### Adjusting biaxial strain in the (0001) plane to set the volume per atom of ZnSiN2 (R-3m)

The aim is to find the biaxial strain in the (0001) plane at which the volume per atom of ZnSiN2 (R-3m) equals 8.51 Å³ to within 0.02 Å³. Calculations were performed with PBE in VASP. The computed settings are restricted to -3, -2, -1 and 0 %.

The first run, at -1 %, gives 8.66 Å³. The result is too high. The side of the next step is fixed by the fact that stretching a crystal usually gives it more volume, and the run at -3 % gave 8.38 Å³. The last two results, connected by a straight line, meet the target at about -2.1 %. At -2 %, the closest available setting, the result is 8.52 Å³. This meets the target within the tolerance, so the search terminates.